For BaO (NiAs type), the biaxial strain in the (10-10) plane is to be found at which the mean nearest-neighbour distance equals 2.67 Å within 0.01 Å. To this end, a series of calculations is performed in GPAW 26.7.0 with PBEsol. Runs were possible at -3, -2, -1 and 0 % only, and the discussion below is confined to these settings.

The first calculation, at 0 %, gives 2.73 Å. At -1 %, the calculation gives 2.71 Å. This setting was selected because the preceding value was too high and because stretching a crystal usually moves its atoms apart. The straight line defined by the last two results crosses the target at roughly -3.0 %. The run at -3 %, the nearest setting, gives 2.67 Å. The result agrees with the target of 2.67 Å to within the tolerance, so no further runs are required.